At which strain along [001] under uniaxial stress does the transverse strain of BaSrHf2O6 (P4/mmm) reach 0.14 %, within 0.02 %? CHGNet 0.3.0+D3(BJ) calculations in the chgnet package answer this. The entries for this crystal cover -1, -0.5, +0.5 and +1 % and no other settings.

A first calculation at +1 % yields -0.20 %. The value so far is too low. Since a crystal that is stretched in one direction usually shrinks across it, the next run uses -0.5 %, which gives 0.10 %. The last step went the right way but not far enough, so -1 % is next. It gives 0.20 %. The search ends without a setting that satisfies the tolerance. The results for the neighbours -1 % and -0.5 % lie on either side of 0.14 %. The better of the two is -0.5 %, at 0.10 %. Linear interpolation between them suggests a setting of about -0.70 %.

The table that follows lists each run described above, in order.

```
strain (%)  transverse strain (%)
1                           -0.20
-0.5                         0.10
-1                           0.20
```